# Finding the strain along [001] under uniaxial stress at which GaAlN2 (P-4m2) reaches a target mean nearest-neighbour distance

At what strain along [001] under uniaxial stress is the mean nearest-neighbour distance of GaAlN2 (P-4m2) 1.929 Å, to within 0.001 Å? We find out with PBE calculations in VASP. Runs are possible only at -3, -1.5, 0, +1.5 and +3 %.

We start at 0 % and get 1.923 Å. The current result is too low. It is known that stretching a crystal usually moves its atoms apart. This points to +3 %, which gives 1.929 Å. That is within the tolerance. The search ends after two runs.